Screening crystals that contain germanium for a target band gap

Among 11 crystals that contain germanium, a crystal with a band gap of 2.6 eV, within 0.2 eV, is sought. Each candidate is calculated in turn with WC using ABINIT 10.8.3. Structural relaxation preceded these calculations and was carried out with PBE. The candidates and their known mean atomic mass are as follows.

| candidate | structure | mean atomic mass (u) |
|---|---|---|
| Ge2SnPb3 | P3m1 | 148 |
| TiGe2O6 | C222 | 32 |
| GeTe4C | C2 | 99 |
| TaFeGePbO6 | F-43m | 61 |
| Mg2SiGeN4 | Pc | 26 |
| HfGeO4 | P-4m2 | 53 |
| Si3GeO8 | C2 | 24 |
| GeSnSe2 | Pm | 87 |
| Si3Ge2Sn | P3m1 | 58 |
| HfGe2SnO8 | C222 | 48 |
| GeO2 | P3_221 | 35 |

In earlier results for crystals that contain germanium, the band gap is mostly smaller when the mean atomic mass is higher. This relation is used to select the next candidate.

1. First, TaFeGePbO6 is calculated. Its band gap is 0.4 eV.
2. This is below the target, so the next candidate has a lower mean atomic mass: Si3GeO8, with a mean atomic mass of 24 u. It gives 4.7 eV.
3. A straight line through the last two results puts the target at a mean atomic mass of about 42 u. Of the remaining candidates, HfGe2SnO8 comes nearest (48 u) and gives 1.8 eV.
4. Linear estimation from the last two results places the target near a mean atomic mass of 41 u. The closest remaining candidate is GeO2, at 35 u, which gives 3.2 eV.

The search ends without a match. From the results so far and the rule that guided the search, the wanted crystal should have a mean atomic mass between 35 u and 48 u, but none of the untried candidates lies in that interval. The closest result was that of GeO2, at 3.2 eV.